## The pressure that gives NiPtSi (half-Heusler) a chosen change in volume per atom

For NiPtSi (half-Heusler), the change in volume per atom depends on pressure. The aim is a value of -8.3 %, within 0.4 %. The calculations are done with revPBE in GPAW 26.7.0. The settings at which a calculation may be performed are restricted to 5, 10, 15 and 20 GPa.

A first calculation at 15 GPa gives -7.3 %. The value is above the target. The direction is not yet known. A second run at 5 GPa gives -2.8 %. Wrong direction. The next setting is 20 GPa, on the opposite side. Its result is -9.2 %. The available settings cannot reach -8.3 %. The target lies between the results of the neighbours 15 GPa and 20 GPa. Each result is outside the tolerance. The nearer one belongs to 20 GPa: -9.2 %. On a straight line, the target would be reached at about 17.6 GPa.